Finding the shear strain between [100] and [001] that gives TiCu (P4/nmm) a chosen Fermi velocity

Using LDA in GPAW, we vary the shear strain between [100] and [001] for TiCu (P4/nmm) until its Fermi velocity comes to 3.82 ×10⁵ m/s, within 0.01 ×10⁵ m/s. All calculations start from structures relaxed with r2SCAN. Keep in mind that runs can be done only at 0, +1.5, +3 and +4.5 %.

Starting at 0 %, we get 3.87 ×10⁵ m/s. An extreme setting was used first, and the result was too high. The remaining candidates all lie on one side of it. Next is +3 %, with a result of 3.82 ×10⁵ m/s. This result is close enough to 3.82 ×10⁵ m/s, so we stop here.